A series of WC calculations with GPAW was used to identify the pressure at which the net spin moment per atom of AlFe3 (Fm-3m) comes to 1.331 μB, within 0.005 μB. Calculations are available only at the following settings: 0, 2.5, 5 and 10 GPa.

We began at 0 GPa, which yields 1.435 μB.

The first run used the extreme setting and returned a value that was too high. This left settings on a single side of it, of which 2.5 GPa was tried next. The result was 1.412 μB.

From a linear estimate based on the last two runs, the target should be reached near 11.3 GPa. The run at 10 GPa, the nearest available setting, gives 1.329 μB.

The tolerance is thus satisfied, and the search terminates after three runs.